**GaP (zinc blende): setting the longitudinal speed of sound by adjusting the pressure**

To find the pressure at which GaP (zinc blende) has a longitudinal speed of sound of 6.21 km/s (within 0.01 km/s), I did a series of PBEsol runs with Quantum ESPRESSO. The set-up only allows runs at 0, 0.5, 1 and 1.5 GPa, so I can't check any intermediate values.

To begin with I did a run at 0 GPa and got 6.12 km/s. The first run used a setting at one end of the range, and its result was too low. That leaves only the settings on one side, so I tried 1 GPa next, which gave 6.18 km/s. Fitting a straight line to the last two runs points to about 1.50 GPa. The run at 1.5 GPa, as close to that as the settings allow, gave 6.21 km/s. That falls within the tolerance, so no further runs were needed.